The elastic constant C12 of crystals of space group P-3m1: selection of a crystal with the wanted value

The elastic constant C12 is calculated with PBEsol in GPAW 26.7.0 for one candidate at a time, until one of 11 crystals of space group P-3m1 gives 28.21 GPa within 1.00 GPa.

Earlier calculations give the following values of mean nearest-neighbour distance for the candidates.

```json
[
  {"candidate": "BaSi2", "mean nearest-neighbour distance (Å)": 2.70},
  {"candidate": "KTlCl2", "mean nearest-neighbour distance (Å)": 3.13},
  {"candidate": "BaNa2S2", "mean nearest-neighbour distance (Å)": 2.88},
  {"candidate": "Cs2NaBr3", "mean nearest-neighbour distance (Å)": 3.33},
  {"candidate": "BaAg2S2", "mean nearest-neighbour distance (Å)": 2.71},
  {"candidate": "Sr3SeO2", "mean nearest-neighbour distance (Å)": 2.70},
  {"candidate": "SiSn", "mean nearest-neighbour distance (Å)": 2.53},
  {"candidate": "KTlI2", "mean nearest-neighbour distance (Å)": 3.47},
  {"candidate": "CdPb2Te2S", "mean nearest-neighbour distance (Å)": 2.98},
  {"candidate": "ZrPb2O6", "mean nearest-neighbour distance (Å)": 2.23},
  {"candidate": "K2AgI3", "mean nearest-neighbour distance (Å)": 3.26}
]
```

For crystals of space group P-3m1, earlier calculations indicate that the elastic constant C12 is mostly lower where the mean nearest-neighbour distance is larger. Candidates are selected with this in mind.

First, KTlCl2 is calculated. Its elastic constant C12 is 16.70 GPa. The result is too low. BaNa2S2, whose mean nearest-neighbour distance is smaller at 2.88 Å, follows and gives 22.37 GPa. Since the value is too low, BaAg2S2 is calculated next for its smaller mean nearest-neighbour distance of 2.71 Å. The result is 41.57 GPa. The search is recorded as unsuccessful after three runs. The mean nearest-neighbour distance of the wanted crystal should lie between 2.71 Å and 2.88 Å, as inferred from the results and the rule that guided the search. Among the untried candidates, none has a mean nearest-neighbour distance in that range. Of the computed crystals, BaNa2S2 came closest, at 22.37 GPa.